### Using the pressure to reach a target lattice parameter c for Ti2AlAuO6 (P4/mmm)

Suppose we need the lattice parameter c of Ti2AlAuO6 (P4/mmm) to be 7.478 Å, to within 0.005 Å. At which pressure does that happen? Calculations with HSE06 in the unnamed code can tell us. Before you choose, check which settings are available. The calculations exist only for 0, 3, 6, 9 and 12 GPa.

At 0 GPa, the first run comes out at 7.533 Å. So far the value is too high. Since pressure usually shortens the lattice parameters, the next setting should lie on the side this points to, so we try 6 GPa. It gives 7.475 Å. We are now within the tolerance, which ends the search after two runs.